**Finding a target net spin moment per atom within films with (001) faces**

Which of 12 films with (001) faces has a net spin moment per atom of 0.261 μB, within 0.060 μB? Candidates are calculated one by one with PBEsol in the unnamed code. Candidates and their mean nearest-neighbour distance, from earlier calculations:

| candidate | crystal structure | film | mean nearest-neighbour distance (Å) |
|---|---|---|---|
| FeNi2Ru(001) | – | 9 Å, Ru at the surface | 2.4684 |
| Nb2Cu3O8(001) | P-1 | 17.3 Å | 1.8861 |
| Zn2CuAs2O8(001) | P-1 | 12.6 Å | 1.7534 |
| Ni4Pd2Pt3(001) | – | 12 Å, Pd at the surface | 2.5627 |
| MnCo3Ru2(001) | – | 12 Å, Mn at the surface | 2.3893 |
| Mn2Fe3(001) | Fmmm | 9.9 Å | 2.3846 |
| FeCo2Ni2Pt(001) | – | 10 Å, Fe at the surface | 2.4770 |
| Na2LiNi3O6(001) | P-1 | 12.4 Å | 1.9518 |
| AlFe4Si2(001) | – | 10 Å, Si at the surface | 2.4124 |
| GdScO3(001) | Pnma | 5.4 Å | 2.0614 |
| Ti3O5(001) | Cmcm | 5.0 Å | 1.8499 |
| Mn2ZnS3(001) | Immm | 5.3 Å | 2.4364 |

For films with (001) faces, a larger mean nearest-neighbour distance has mostly come with a larger net spin moment per atom in earlier results, and the choice uses this.

First up: Zn2CuAs2O8(001). Result: 0.077 μB.

To bring the value up, the next candidate has a larger mean nearest-neighbour distance: Ti3O5(001) (1.8499 Å). It returns 0.000 μB.

Against the tendency, Ti3O5(001) landed further from the target. Clearly mean nearest-neighbour distance alone does not decide. To bring the value up, the next candidate has a larger mean nearest-neighbour distance: Na2LiNi3O6(001) (1.9518 Å). It returns 0.250 μB.

With this result, the crystal sought is identified.